Selecting from crystals of three elements by formation energy

This entry records a search among 11 crystals of three elements for one with a formation energy of −2.799 eV/atom, within 0.100 eV/atom. Candidates are calculated one after another with SevenNet-0, using SevenNet. Earlier calculations give the following mean nearest-neighbour distance for the candidates:

```
candidate         structure  mean nearest-neighbour distance (Å)
Zn4Sb2S              P4/mmm                               2.7114
LiGa2Au             Heusler                               2.7714
Y2HfO5                 Cmcm                               2.1247
Ni2BrN                P-6m2                               2.2273
In3TlP4                P3m1                               2.5753
BaRuO3     cubic perovskite                               2.2020
Zr2Pb3S7             I4/mmm                               2.6311
TaWMo2                 Cmm2                               2.6960
Na2HgS2              I4/mmm                               2.5648
Sc2SnO5                Cmcm                               2.0569
TiNbO4                 P2_1                               1.9639
```

For crystals of three elements, previous results suggest that the formation energy is mostly higher when the mean nearest-neighbour distance is larger, and the candidates are chosen with this in mind.

1. First, LiGa2Au is calculated: −0.342 eV/atom.
2. Since this lies above the target, the next candidate is BaRuO3, with a smaller mean nearest-neighbour distance of 2.2020 Å. It gives −1.757 eV/atom.
3. The value is above the target. The next candidate has a smaller mean nearest-neighbour distance: Sc2SnO5, at 2.0569 Å, which gives −2.867 eV/atom.

That matches the target of −2.799 eV/atom, and the search stops after three runs.